# Finding the pressure that gives Cs2AgBiBr6 (Fm-3m) a chosen mean nearest-neighbour distance

Which pressure gives Cs2AgBiBr6 (Fm-3m) a mean nearest-neighbour distance of 2.980 Å within 0.007 Å? Runs with r2SCAN in GPAW answer this. Runs are possible only at 0, 1, 2 and 4 GPa.

The first run, at 0 GPa, gives 3.061 Å.

As pressure usually brings the atoms closer together, a value that is too high points to 2 GPa. That run gives 2.982 Å. Done: 2 GPa, 2.982 Å, after two runs.